Goal: a formation energy of -2.26 eV/atom, within 0.03 eV/atom. Candidates: 11 crystals that contain bismuth. Method: PBE+D3(BJ) in VASP, one candidate per run.

The mean nearest-neighbour distance of every candidate is known from earlier calculations. Here they are.

| candidate | mean nearest-neighbour distance (Å) |
|---|---|
| BiSb2AsTe3Se3 (Pm) | 2.87 |
| TaBi2SbBr2 (P-6m2) | 3.02 |
| Bi2Sb6Te6SeS5 (Pm) | 2.87 |
| Sc2Bi2As3Br3 (C2/m) | 2.74 |
| Cd3Bi2S2Cl8 (C2/m) | 2.62 |
| Bi2Sb2Te5Se (R3m) | 3.04 |
| CuBiS2 (Pnma) | 2.36 |
| ScBiO3 (Pmm2) | 2.15 |
| Bi4Te3Se3 (Cm) | 2.88 |
| BiSbTe3 (P2/m) | 3.05 |
| PtBi2 (I4/mmm) | 2.97 |

For crystals that contain bismuth, those with a larger mean nearest-neighbour distance mostly have a higher formation energy. This guides the choice.

First candidate: PtBi2. Result: -0.13 eV/atom. The result is above the target. We pick a crystal with a smaller mean nearest-neighbour distance. This is ScBiO3, at 2.15 Å. It gives -2.27 eV/atom. This is the crystal we were looking for.